### Determination of the biaxial strain in the (0001) plane at which CrB2 (P6/mmm) attains a target density

The aim was to find the biaxial strain in the (0001) plane for which the density of CrB2 (P6/mmm) equals 5.569 g/cm³ to within 0.008 g/cm³. To this end, PBEsol calculations were run with GPAW 26.7.0. Only the settings -1.5, 0, +1.5 and +3 % can be used for the runs.

A first calculation was made at 0 %, yielding 5.486 g/cm³.
A value that is too low has been obtained up to this point. Since stretching a crystal usually lowers its density, the setting -1.5 % is selected next, and the result is 5.566 g/cm³.
The target of 5.569 g/cm³ is thus met within the tolerance, and the search is ended after two runs.